At which biaxial strain in the (10-10) plane does the density of Mg3Sb2 (P-3m1) come to 4.007 g/cm³, within 0.008 g/cm³? PW91 calculations in SIESTA 5.4.2 were used to find out. Runs were restricted to -3, -2, -1 and 0 %.

The first run, at 0 %, gave 3.904 g/cm³. Because stretching a crystal usually lowers its density, and because the value so far was too low, the search continued with -2 %. This run gave 3.990 g/cm³. The change was in the right direction but too small. A run further on, at -3 %, gave 4.029 g/cm³. Although 4.007 g/cm³ fell between the results for -3 % and -2 %, neither was within the tolerance, and these two settings were adjacent. The closest run was -2 %, which gave 3.990 g/cm³. By linear interpolation, the target corresponded to about -2.4 %.